**Picking a crystal from the single layers by its in-plane Young's modulus**

Target: an in-plane Young's modulus of 119 N/m, within 3 N/m, among 11 single layers. Calculations are PET-OMat-S in UPET 0.3.1, one candidate per run.

Earlier calculations give the following mean nearest-neighbour distances for the candidates:

```
candidate	mean nearest-neighbour distance (Å)
TiSn3SeS7	2.52
WMoS4	2.41
NbReS4	2.42
SrBi2Te4	3.19
ScTeI	2.92
ZrTe2	2.93
ZrSe2	2.71
ZrS2	2.57
Zr2BrN2Cl	2.38
ZrTaSe4	2.63
Ge3SnC4	1.89
```

For single layers, earlier results suggest that when the mean nearest-neighbour distance is larger, the in-plane Young's modulus is mostly lower. That guides my next pick. Candidate 1 is Ge3SnC4. Result: 129 N/m. Too high. I moved to Zr2BrN2Cl, whose mean nearest-neighbour distance is larger (2.38 Å), and got 121 N/m. Good enough: this crystal meets the target, and it took two runs.